## Finding the thickness of a film with (11-20) faces at which AlGaBi2 (P3m1) reaches a set ionisation energy

Sought is the thickness of a film with (11-20) faces that brings the ionisation energy of AlGaBi2 (P3m1) to 4.76 eV, to within 0.02 eV, as calculated with PBEsol in VASP. Results can be obtained for 4.5, 6.7, 8.9 and 11.2 Å, and for no other settings.

A first calculation at 8.9 Å yields 4.46 eV. Too low so far. A second run at 11.2 Å, needed to see the direction, gives 4.38 eV. The last step went the wrong way, so the next run is at 6.7 Å, on the other side. It gives 4.51 eV. Further in the same direction, at 4.5 Å, the result is 4.76 eV. That result is close enough to the target of 4.76 eV, and the search stops after four runs.